At which biaxial strain in the (001) plane does the band gap of ScAlInN3 (I4mm) reach 0.889 eV, within 0.006 eV? This section answers the question with PBEsol calculations in Quantum ESPRESSO. The runs can only be made at the following settings: 0, +0.5, +1 and +1.5 %.

At 0 %, the first run gives a value of 0.764 eV. The first run used a setting at one end of the range, and its value came out too low. Only settings on one side remain, so the next run uses +0.5 %. It gives 0.806 eV. A linear estimate from the last two runs puts the target near +1.49 %. The nearest setting we can use is +1.5 %. It gives 0.887 eV. That is close enough to 0.889 eV, and no further runs are needed.